Tuning the density of W2Si3Ge (Imma) through the pressure

Our aim is to find the pressure at which W2Si3Ge (Imma) has a density of 10.57 g/cm³, within 0.01 g/cm³. To this end we carry out a series of PBE calculations in VASP 6.6.1. The only settings at which we can run the calculation are 0, 1.5, 3 and 6 GPa.

Our first run is made at 0 GPa and returns 10.29 g/cm³. We know that pressure raises the density. With the current value too low, this points us toward 1.5 GPa, and the run there gives 10.36 g/cm³. Fitting a straight line to the last two points, we expect the target at about 6.0 GPa, so the next run is at 6 GPa, the nearest available setting. It yields 10.57 g/cm³. This meets the target of 10.57 g/cm³ within the tolerance, which brings the search to an end.